The task is to find a crystal with a formation energy of −0.440 eV/atom, within 0.070 eV/atom. There are 10 crystals of space group Pmmn to choose from. We calculate them one by one with PBE in VASP.

For each candidate, earlier calculations provide the mean nearest-neighbour distance. The following table collects them.

| candidate | mean nearest-neighbour distance (Å) |
|---|---|
| AlCu3 | 2.585 |
| FePd3 | 2.726 |
| ZrTiGe2 | 2.676 |
| CsNa2BO3 | 1.912 |
| Ti2SiC | 2.189 |
| TaNbC2 | 2.229 |
| TaNi3 | 2.536 |
| InBO3 | 1.503 |
| CuAg2Sn | 2.892 |
| ZrHfSe4 | 2.685 |

Earlier results for crystals of space group Pmmn show a pattern. Those with a larger mean nearest-neighbour distance mostly have a higher formation energy. We use this to choose the next candidate.

First we calculate InBO3. Its formation energy is −1.892 eV/atom.

This is too low. So we pick a crystal with a larger mean nearest-neighbour distance: TaNi3, with 2.536 Å. It gives −0.358 eV/atom.

The value is above the target. Next comes TaNbC2, whose mean nearest-neighbour distance is smaller at 2.229 Å. The result is −0.633 eV/atom.

The search is over, and it found nothing. By the results and the search rule, the mean nearest-neighbour distance of the wanted crystal should be between 2.229 Å and 2.536 Å. No untried candidate has a value there. The best result was that of TaNi3, which gave −0.358 eV/atom.